Search over 8 sheets that contain selenium. Target minimum direct gap: 1.745 eV within 0.020 eV. Each candidate is a separate LDA calculation in GPAW 26.7.0. Table of mean nearest-neighbour distances, one per candidate, from earlier calculations:

| candidate | form | mean nearest-neighbour distance (Å) |
|---|---|---|
| WTeSe | turned 180°, Se over a hollow | 2.57 |
| HfSn2Se5S | single layer | 2.61 |
| Bi3SbSe6 | single layer | 2.82 |
| WSe2 | single layer | 2.51 |
| ScSnBiSe4 | single layer | 2.77 |
| BiAsTeSe2 | turned 180°, Te over Bi | 2.80 |
| Sc2Te2Se | single layer | 2.73 |
| PbSb2Te2Se2 | single layer | 2.91 |

Among sheets that contain selenium, a larger mean nearest-neighbour distance mostly goes with a smaller minimum direct gap. This is known from earlier results. The search uses it to pick candidates.

The first candidate is ScSnBiSe4. Its minimum direct gap comes out as 0.959 eV. Too low. So the next pick has a smaller mean nearest-neighbour distance. WSe2, with 2.51 Å, gives 1.754 eV. This is the crystal that was looked for. The search ends here.